Screening of crystals of three elements by Debye temperature

Task: among 10 crystals of three elements, find one with a Debye temperature of 186.23 K ± 10.00 K. Candidates are calculated one by one with PET-MAD-S 1.6 in UPET 0.3.1. For reference, the mean nearest-neighbour distance of each candidate, known from previous calculations, is tabulated here.

```
candidate         mean nearest-neighbour distance (Å)
KTlTe (Pnma)                                     3.29
Ag2SiSn (Pmn2_1)                                 2.69
GeSn4C3 (Amm2)                                   2.25
TiNbGe4 (F222)                                   2.63
CsK3Cl4 (Pm-3m)                                  3.27
HgPdP4 (Pc)                                      2.29
Pb2BrN (R-3m)                                    2.77
Al4GaN5 (I-4)                                    1.90
CdPb2Se3 (P-3m1)                                 2.97
TiWSi2 (Pmm2)                                    2.61
```

Previous results show that, for crystals of three elements, the mean nearest-neighbour distances and Debye temperatures mostly move in opposite directions: a larger mean nearest-neighbour distance goes with a lower Debye temperature. The choice was made accordingly.

For TiWSi2, taken first, the Debye temperature is found to be 398.47 K. The value exceeds the target. A larger mean nearest-neighbour distance is chosen, that of CdPb2Se3 (2.97 Å), giving 179.65 K. CdPb2Se3 meets the target with 179.65 K, after two runs.